Among 14 films with (11-20) faces, one with a net spin moment per atom of 1.406 μB, within 0.040 μB, was to be found. Candidates were calculated one at a time with PBE in GPAW. All structures used here had first been relaxed with PBEsol. Listed below is the density of states near the Fermi level of each candidate, taken from earlier calculations.

| candidate | crystal structure | film | DOS within 0.2 eV of the Fermi level (states/eV per atom) |
|---|---|---|---|
| CoAg(11-20) | – | 8 Å, Ag at the surface | 1.0 |
| CrPtTe2(11-20) | P-3m1 | 8.4 Å | 0.7 |
| CoCuPt(11-20) | P3m1 | 6.6 Å | 1.0 |
| Fe2TeSe(11-20) | P-6m2 | 5.8 Å | 1.0 |
| FeCo3Pd2(11-20) | – | 8 Å, Fe at the surface | 1.1 |
| CoCu2(11-20) | CdI2 type | 3.7 Å | 0.8 |
| Co3CuPd2(11-20) | – | 8 Å, Cu at the surface | 1.0 |
| Co2Cu3Ru(11-20) | – | 7 Å, Ru at the surface | 1.0 |
| FeCo(11-20) | WC type | 7.3 Å | 1.0 |
| FeNi(11-20) | WC type | 7.4 Å | 1.0 |
| Al2CoCu3(11-20) | R-3m | 5.8 Å | 0.7 |
| Fe2AsI(11-20) | P-6m2 | 7.5 Å | 1.0 |
| CoRh(11-20) | R-3m | 5.2 Å | 1.4 |
| Co3Pd2Pt(11-20) | – | 8 Å, Pt at the surface | 1.3 |

For films with (11-20) faces, a higher density of states near the Fermi level has been found in earlier results to go mostly with a larger net spin moment per atom. The choice was guided by this.

The search was started with Co2Cu3Ru(11-20), which gave 0.817 μB. To bring the result up, Co3Pd2Pt(11-20) was taken next, as its density of states near the Fermi level of 1.3 states/eV per atom is higher. It gave 1.133 μB. Too low, so the search moved to a higher density of states near the Fermi level, choosing CoRh(11-20) at 1.4 states/eV per atom. It gave 1.397 μB. This lies within the tolerance, and the search was stopped after three runs, with this crystal as the result.